The question addressed here is which pressure gives VCo2NiSi2 (Pmn2_1) a density of 6.856 g/cm³, to within 0.010 g/cm³. Runs are carried out with SevenNet-l3i5 in SevenNet. Calculations can be run only at the following settings: 0, 2, 4 and 6 GPa.

The search begins at 0 GPa, where the value is 6.729 g/cm³.

It is known that pressure raises the density. With the present value too low, the search therefore moves to 2 GPa, which returns 6.796 g/cm³.

On a linear estimate from the two most recent runs, the target lies near 3.8 GPa. A run at 4 GPa, the nearest available setting, gives 6.861 g/cm³.

The target is reached to within tolerance, and the search ends.